## Finding the share of Te replaced by Se at which ZnCdTe2 (P-4m2) has the required lattice parameter a

At which share of Te replaced by Se does the lattice parameter a of ZnCdTe2 (P-4m2) reach 4.1391 Å, within 0.0200 Å? This is answered with MACE-MPA-0+D3(BJ) calculations in MACE. The accessible settings are limited to 0, 25, 50, 75 and 100 %, and no intermediate values can be run.

At 0 %, the first run gives 4.4497 Å. With the first run at the end of the available range and its result too high, all remaining candidates lie on one side. 50 % is tried next and gives 4.2956 Å. Right direction, but not far enough yet. At 75 %, further along, the result is 4.2255 Å. Since the last step was too small, the next run goes further, to 100 %, and gives 4.1407 Å. This meets the target of 4.1391 Å within the tolerance, and no further runs are needed after four runs.